This section asks which biaxial strain in the (001) plane gives Ni3PtSi3Ge (Pm) a volume per atom of 13.468 Å³, within 0.008 Å³, and answers it with PET-OMat-S calculations in UPET. Calculations can be done at 0, +0.5, +1 and +1.5 % and at no other setting.

At 0 %, the first run gives 13.356 Å³. It is known that stretching a crystal usually gives it more volume. With the current value too low, the search continues at +0.5 %, which yields 13.411 Å³. By a linear estimate from the last two runs, the target lies at about +1.02 %. The next run is at +1 %, the nearest available setting, and gives 13.468 Å³. This is within the tolerance, and the search ends.